# Which of the point defects in crystals that contain phosphorus has the substitution energy I want?

Here the task is to find, among 9 point defects in crystals that contain phosphorus, a crystal whose substitution energy is -1.86 eV, with a tolerance of 0.10 eV. Each candidate is calculated separately with PET-OMat-S, running UPET 0.3.1. Earlier calculations give me the distance to the site's neighbours for each candidate, as follows.

| candidate | crystal structure | defect | mean distance to neighbours (Å) |
|---|---|---|---|
| Ga5As4P | Imm2 | Si-doped, cell of 30 atoms | 2.3993 |
| InBP2 | P-4m2 | Zn-doped, cell of 32 atoms | 2.3735 |
| AlIn2SbP2 | I-4m2 | Pb-doped, cell of 30 atoms | 2.8165 |
| BP | zinc blende | Ge-doped, cell of 54 atoms | 2.0424 |
| NiMoP | P-62m | Cu-doped, cell of 27 atoms | 2.5977 |
| Al3GaSb2P2 | P-4m2 | Sn-doped, cell of 32 atoms | 2.6203 |
| MgPd5P | P4/mmm | Li-doped, cell of 28 atoms | 2.8153 |
| ZnSiP2 | I-42d | Hg-doped, cell of 40 atoms | 2.5285 |
| Y2PCl3 | P4/mmm | S-doped, cell of 24 atoms | 2.8225 |

Earlier results for point defects in crystals that contain phosphorus show that those with a larger distance to the site's neighbours mostly have a lower substitution energy. I use this to guide my choice.

For Hg-doped ZnSiP2, the first candidate, I find 1.17 eV. The result is too high. The next candidate should have a larger distance to the site's neighbours, so I take S-doped Y2PCl3, with 2.8225 Å, and obtain -1.92 eV. That is within the tolerance, so this is the crystal I was looking for.